Searching crystals of three elements for a wanted electronic permittivity

Among 13 crystals of three elements, the one with an electronic permittivity of 2.51 is to be found, to within 0.10. The candidates are calculated one at a time in VASP 6.6.1 with PBEsol. Earlier calculations have provided the band gap of all candidates. They are collected in the following table.

| candidate | structure | band gap (eV) |
|---|---|---|
| TaSbO5 | Amm2 | 1.2 |
| HfTiO4 | Pnc2 | 3.2 |
| Mg2CdS3 | Cmc2_1 | 2.6 |
| AlBiO3 | R3c | 2.8 |
| Li2MoO4 | spinel | 3.9 |
| ZrRhAs | half-Heusler | 1.3 |
| LiAg3Cl4 | Pm-3m | 0.9 |
| YAsO4 | I4_1/a | 3.8 |
| BaLiF3 | cubic perovskite | 6.6 |
| Ba4Te3S | Pm-3m | 1.5 |
| Cs3KCl4 | Pm-3m | 4.7 |
| Zr3Si3N8 | P-6 | 2.0 |
| Zn2BeS3 | P3m1 | 2.7 |

In earlier results for crystals of three elements, crystals with a larger band gap mostly showed a lower electronic permittivity. Candidates are therefore picked with this trend in mind. First, YAsO4 is calculated, and a value of 4.08 is found. The value is too high. The next candidate is therefore Cs3KCl4, whose band gap of 4.7 eV is larger, and 2.47 is found for it. This crystal is therefore the one that was looked for, and the search is complete.